Which of 9 crystals of four elements has a Debye temperature of 293 K, within 10 K? To answer this, the Debye temperature was calculated one candidate at a time using PBE in the unnamed code.

From earlier calculations, the mean nearest-neighbour distance is available for every candidate, as shown in the following table.

\begin{tabular}{lr}
\hline
candidate & mean nearest-neighbour distance (Å) \\
\hline
TiNbV2O8 (C2/m) & 1.962 \\
ZnHg2TeS2 (Imm2) & 2.493 \\
Lu2Si3N4O3 (P-42\_1m) & 1.794 \\
CuHgTeS (P-4m2) & 2.471 \\
MgZr4ZnO10 (Amm2) & 2.034 \\
Be3Cd3Se5S (P3m1) & 2.345 \\
Zn2Cr3AlS8 (R-3m) & 2.370 \\
SnPb3Se2S2 (Pmmm) & 3.025 \\
MgZnCd2O4 (Amm2) & 2.040 \\
\hline
\end{tabular}

For crystals of four elements, earlier results indicate that a larger mean nearest-neighbour distance usually goes together with a lower Debye temperature. This helped in deciding which candidate to try. The search begins with Be3Cd3Se5S, for which the calculation gives 256 K. This is too low, so the next candidate should have a smaller mean nearest-neighbour distance: MgZnCd2O4, with a mean nearest-neighbour distance of 2.040 Å, which gives 297 K. This value is sufficiently close to the target, so this crystal is the one the search was aiming for.